Which of the crystals of three elements reaches the wanted formation energy?

The goal is a formation energy of −2.000 eV/atom, within 0.080 eV/atom, among 12 crystals of three elements. We calculate candidates one by one with MACE-MPA-0 in MACE.

Earlier calculations give the mean nearest-neighbour distance for every candidate, as the following table shows.

| candidate | mean nearest-neighbour distance (Å) |
|---|---|
| Fe2PI (R-3m) | 2.45 |
| CuSbSe2 (R3m) | 2.52 |
| Co2RuSi6 (P-3m1) | 2.33 |
| In4CuAg (I422) | 2.88 |
| In2TeSe (Fmmm) | 2.93 |
| In3BiO6 (R3) | 2.19 |
| CdSiN2 (P3m1) | 1.86 |
| AlSbO3 (cubic perovskite) | 2.05 |
| MgZn4S5 (R3m) | 2.37 |
| Fe2CoNi (P4/mmm) | 2.51 |
| EuNb2O6 (P4/mmm) | 2.07 |
| LaCeZn17 (R3m) | 2.66 |

Among crystals of three elements, a larger mean nearest-neighbour distance mostly goes with a higher formation energy, according to earlier results. This guides which candidate we try.

First comes In4CuAg, with a result of −0.004 eV/atom. Since the value is too high, we try In3BiO6, which has a smaller mean nearest-neighbour distance (2.19 Å). It gives −1.610 eV/atom. Fitting a straight line to the last two results gives about 2.02 Å for the mean nearest-neighbour distance. The closest candidate left is AlSbO3 (2.05 Å), which yields −1.980 eV/atom. This crystal matches the target of −2.000 eV/atom, and the search ends.